Here I looked for the strain along [0001] under uniaxial stress that gives Si3Ge2Sn5 (R3m) a mean nearest-neighbour distance of 2.5545 Å, allowing a deviation of 0.0020 Å. All runs used PET-MAD-S 1.6 in UPET. Since the calculations can only be done at -1.5, 0, +1.5 and +3 %, the question really comes down to which of these settings gets closest.

At 0 %, the starting point, the result is 2.5341 Å. The current result is too low, and stretching a crystal usually moves its atoms apart. Putting those two together, the next setting to try was +3 %. It gave 2.5551 Å. This result is within the tolerance, which ends the search.